Here we search for the share of In replaced by Ga that brings the entropy at 298 K of InN (wurtzite) to 18.5 J/(K·mol of atoms), to within 0.3 J/(K·mol of atoms). Each trial is a calculation with PBEsol in VASP 6.6.1. Only 0, 25, 50, 75 and 100 % are available as settings for the runs, and any answer must be chosen from among them.

A first run at 100 % gives us 16.5 J/(K·mol of atoms). Since the first run sat at the edge of the available settings and its value was too low, all remaining candidates lie on one side. Of these, 50 % comes next, and it gives 20.0 J/(K·mol of atoms). A linear estimate from the last two runs points to roughly 71 %. The nearest setting we can use is 75 %, which gives 18.3 J/(K·mol of atoms). That result is close enough to the target, 18.5 J/(K·mol of atoms), and the search ends after three runs.